Task: tune the biaxial strain in the (001) plane until Si5GeN8 (Pm) has a minimum direct gap of 4.11 eV, within 0.04 eV. All runs are LDA in SIESTA 5.4.2. The structures used here were relaxed with r2SCAN first. The available settings are limited to -3, -1.5, 0, +1.5 and +3 %, and the answer must be sought among these.

We started at -1.5 % and got 4.31 eV. That is too high, and one run doesn't show which way to go, so we tried -3 % next. It gives 4.39 eV. Wrong way. A run at 0 %, on the opposite side, gives 4.11 eV. Close enough to 4.11 eV, so we're done.